14 crystals of space group P3m1. Looking for a longitudinal speed of sound of 4.518 km/s (within 0.100 km/s). One calculation per candidate, PBEsol in the unnamed code. Table of candidates with their known mean atomic mass:

| candidate | mean atomic mass (u) |
|---|---|
| NiCuRu | 74 |
| Cu3AgPt2 | 115 |
| SiGe11 | 69 |
| NiCuRu2 | 81 |
| HfNbCN | 74 |
| TaNb4CN4 | 62 |
| Ga6As5P | 69 |
| ScInN2 | 47 |
| Al6SbP5 | 37 |
| GaNiCu | 64 |
| AlGaInAs3 | 73 |
| TiV2MoN4 | 38 |
| GaIn3N4 | 59 |
| SiGe3Sn2 | 81 |

For crystals of space group P3m1, a higher mean atomic mass mostly goes with a lower longitudinal speed of sound. That is from earlier results. We use it to pick the next candidate. First candidate: TaNb4CN4. Longitudinal speed of sound: 7.961 km/s. Over target, so higher mean atomic mass next. Candidate Cu3AgPt2, mean atomic mass 115 u. Result: 4.562 km/s. This crystal is the one we wanted. Search done after two runs.